Tuning the density of Ti2MoN3 (P-3m1) by pressure

The aim is to find the pressure at which the density of Ti2MoN3 (P-3m1) reaches 7.04 g/cm³, within 0.02 g/cm³. This is determined by a series of PBEsol calculations in Quantum ESPRESSO. Calculations are available only at the following settings: 0, 5, 10 and 20 GPa.

The search begins at 0 GPa, where the result is 6.85 g/cm³.

So far the value is too low. It is known that pressure raises the density. The search therefore moves to 5 GPa, and the result is 6.95 g/cm³.

The last two results, joined by a straight line, point to about 9.5 GPa. Calculation at the nearest available setting, 10 GPa, returns 7.05 g/cm³.

With this result inside the tolerance, the search is complete after three runs.